We search for the biaxial strain in the (100) plane that sets the density of Ta2AsP (Imm2) to 11.821 g/cm³ within 0.020 g/cm³. Each run uses PBEsol in VASP. Calculations are available only at -0.8, 0, +0.8 and +1.6 %.

We start at 0 %. This gives 11.941 g/cm³. The current result is too high. It is known that stretching a crystal usually lowers its density. This points to +1.6 %, which yields 11.722 g/cm³.

A linear estimate from the last two runs points to about +0.88 %. We run the closest available setting, +0.8 %. This yields 11.832 g/cm³. The search is complete after three runs, as this result lies within the tolerance.